We want the biaxial strain in the (0001) plane at which the mean nearest-neighbour distance of AlInAs2 (R3m) comes to 2.492 Å, give or take 0.002 Å. Calculations with PET-OMAD-S in UPET 0.3.1 should tell us. The settings available for runs are -2.4, -1.2, 0, +1.2 and +2.4 %, and only those.

Our first run is at 0 %. It comes out at 2.501 Å. So far the result is too high. We know that stretching a crystal usually moves its atoms apart, so that points to -1.2 % as the next setting. It gives 2.491 Å. That is inside the tolerance, so the search stops here after two runs.